This section searches 14 crystals of space group R3m for one whose elastic constant C13 is 49.4 GPa, within 3.0 GPa. Each candidate is calculated in turn with MACE-MPA-0+D3(BJ) in MACE. For each candidate, the volume per atom is already known from earlier calculations and is given below.

```
candidate     volume per atom (Å³)
MgZn4Te5                     29.53
MnCdSe2                      26.93
CuSiAsS                      18.60
In4TeSe2S                    30.38
Al2TeSe                      27.22
Zn2Be3Cd2Se7                 21.68
ScZnInO4                     12.83
CuSiBiS                      22.48
CuSiSbS                      21.31
ZnBe3Se3S                    17.67
YSc2Al2N5                    10.64
Y2ScInN4                     13.20
NbAu3Te3Se                   27.36
MgZn4O5                      12.11
```

Since earlier results for crystals of space group R3m show that those with a larger volume per atom mostly have a lower elastic constant C13, the volume per atom of each candidate offered a guide to where its elastic constant C13 would lie.

1. The first result is that of YSc2Al2N5: 95.6 GPa.
2. This is too high, so a crystal with a larger volume per atom is next: CuSiSbS, whose volume per atom is 21.31 Å³. It gives 32.9 GPa.
3. According to a straight line through the last two results, a volume per atom of about 18.50 Å³ should meet the target. The closest of the remaining crystals is CuSiAsS, with 18.60 Å³, which gives 51.5 GPa.

This crystal is the one that was looked for, and the search ends after three runs.